Tuning the in-plane stress of LiSbSe2 (Cm) through the biaxial strain in the (001) plane

This section searches for the biaxial strain in the (001) plane at which LiSbSe2 (Cm) has an in-plane stress of −2.19 GPa, within 0.40 GPa. The runs use LDA in VASP. The data set covers -3, -1.5, +1.5 and +3 % and no intermediate settings.

The search opens with a run at +3 %, which gives 2.89 GPa.
So far the result is too high, and more stretching needs more tensile stress. This points to +1.5 % as the next setting. It gives 1.62 GPa.
By a linear estimate from the last two runs, the target lies at about −3.0 %. Running at −3 %, the nearest available setting, gives −4.96 GPa.
A linear estimate from the previous two runs gives about −1.1 %. Next comes −1.5 %, the nearest available setting, with −2.27 GPa.
This is within the tolerance, so the search ends here.